Using MACE-MPA-0 in MACE, I compute the longitudinal speed of sound of one candidate after another among 15 crystals of space group I4/mmm until one is at 4.031 km/s to within 0.100 km/s.

Candidates with their mean atomic mass, known in advance:

| candidate | mean atomic mass (u) |
|---|---|
| SrCaSb | 83 |
| NbP2 | 52 |
| SnPb4Se2S3 | 120 |
| HfV2Co2 | 80 |
| Zr3Hf2N5 | 70 |
| MnCo5Pd2 | 70 |
| Ba4BiSb2AsO12 | 63 |
| CuPdSn | 96 |
| Ba2Ti2S5O | 55 |
| AlNi12SiGe2 | 57 |
| Hf4VC5 | 82 |
| ZrNb2CN2 | 53 |
| V4Pd5 | 82 |
| HfTi2N3 | 53 |
| ZrTa2N3 | 83 |

Earlier results for crystals of space group I4/mmm show that those with a higher mean atomic mass mostly have a lower longitudinal speed of sound. I use this to choose the next candidate.

1. Starting with AlNi12SiGe2, I get a longitudinal speed of sound of 5.886 km/s.
2. The result is above the target, so I picked SrCaSb, with a higher mean atomic mass of 83 u. Result: 4.027 km/s.

That matches 4.031 km/s within tolerance, so I have my crystal.